Finding the pressure at which ZrAg (P4/nmm) reaches a target basal-plane Drude plasma energy

The goal is a basal-plane Drude plasma energy of 4.989 eV for ZrAg (P4/nmm), within 0.020 eV, by adjusting the pressure. The runs below were done with PBEsol in VASP 6.6.1. Of all the settings one might want, only 0, 3, 6, 9 and 12 GPa can actually be computed.

At 0 GPa the result is 4.688 eV. The first run used a setting at one end of the range, and its value came out too low. That leaves only the settings on one side, so the next run uses 3 GPa. It gives 4.794 eV. A straight line through the last two runs reaches the target at about 8.5 GPa. The nearest available setting is 9 GPa, which gives 4.981 eV. That is within tolerance of the target, so the search stops here.